Among 9 crystals that contain chromium, I searched for a transverse speed of sound of 3.4 km/s within 0.1 km/s, running PBEsol in the unnamed code for one candidate at a time. Candidates with their known mean atomic mass:

| candidate | structure | mean atomic mass (u) |
|---|---|---|
| ZrCrCN | P4/mmm | 42 |
| VCrNi8 | P4/m | 57 |
| CrSi2 | P6_422 | 36 |
| CrMo3N4 | P-6m2 | 49 |
| NaCrS2 | R-3m | 35 |
| CsCr2P2 | I4/mmm | 60 |
| Cr2Ga | I4/mmm | 58 |
| Cr4AlGa | P4/nmm | 51 |
| Cr3Ge2 | P-6m2 | 60 |

Earlier results for crystals that contain chromium show that those with a higher mean atomic mass mostly have a lower transverse speed of sound. That guides the choice here. I started with CrSi2. Result: 5.7 km/s. Too high. Moving to a higher mean atomic mass, I ran VCrNi8 (mean atomic mass 57 u) and got 3.5 km/s. This crystal meets the target within the tolerance. Total: two runs.